My goal was to find, among 11 films that contain mercury, one whose ionisation energy comes to 4.828 eV within 0.030 eV. I ran PBEsol calculations in Quantum ESPRESSO for one candidate at a time. Here is the mean nearest-neighbour distance for each candidate, taken from earlier calculations:

| candidate | crystal structure | film | mean nearest-neighbour distance (Å) |
|---|---|---|---|
| CdHgTeSe(11-20) | P3m1 | 4.5 Å | 2.6092 |
| Zn3CdHgSe5(100) | Imm2 | 6.2 Å | 2.4576 |
| Hg5SeS4(100) | I-4m2 | 4.2 Å | 2.4740 |
| Cu2HgI4(101) | I-42m | 16.2 Å | 2.5729 |
| HgSe(110) | zinc blende | 13.1 Å | 2.5982 |
| HgCdTe2(100) | Pmn2_1 | 6.9 Å | 2.7702 |
| HgGeSb2(11-20) | R3m | 4.5 Å | 2.6083 |
| HgTe(10-10) | wurtzite | 16.0 Å | 2.7909 |
| CdHgSeS(11-20) | R3m | 6.4 Å | 2.5153 |
| Cd2HgSe2S(100) | Imm2 | 8.5 Å | 2.5438 |
| Hg2SeS(11-20) | P3m1 | 4.3 Å | 2.4623 |

The choice was guided by earlier results on films that contain mercury: those with a larger mean nearest-neighbour distance mostly have a lower ionisation energy.

I began with HgCdTe2(100) and found an ionisation energy of 5.298 eV. The result exceeded the target, and a candidate with a larger mean nearest-neighbour distance was chosen, HgTe(10-10) at 2.7909 Å. This gave 4.834 eV. So this is the crystal I was looking for, and I stopped after two runs.